We seek a crystal with a density of states near the Fermi level of 0.78 states/eV per atom, within 0.01 states/eV per atom, among 9 films with (001) faces. Each candidate is calculated in turn with optB86b-vdW, using VASP 6.6.1. The starting point is the mean nearest-neighbour distance of each candidate, taken from earlier calculations. The table lists them.

| candidate | crystal structure | film | mean nearest-neighbour distance (Å) |
|---|---|---|---|
| Mn2Cd3(001) | – | 11 Å, Mn at the surface | 2.86 |
| Zn2Cd3(001) | – | 11 Å, Zn at the surface | 2.95 |
| CrB(001) | – | 9 Å, Cr at the surface | 1.94 |
| WSi2(001) | I4/mmm | 11.7 Å | 2.57 |
| Cd(001) | – | 11 Å, Cd at the surface | 3.14 |
| Cr2MoB3(001) | – | 9 Å, Mo at the surface | 1.97 |
| Cd3Ag2(001) | – | 11 Å, Ag at the surface | 2.91 |
| Cr2WB3(001) | – | 9 Å, W at the surface | 1.97 |
| NbCr2B3(001) | – | 9 Å, Nb at the surface | 1.96 |

For films with (001) faces, the density of states near the Fermi level has mostly decreased as the mean nearest-neighbour distance increased in earlier results. The choice of the next candidate follows this pattern.

The first candidate is Cr2WB3(001). Its density of states near the Fermi level comes out as 0.76 states/eV per atom.

Too low a value calls for a smaller mean nearest-neighbour distance. The candidate CrB(001), with 1.94 Å, is calculated next and gives 0.77 states/eV per atom.

This crystal is therefore the one sought, and the search ends.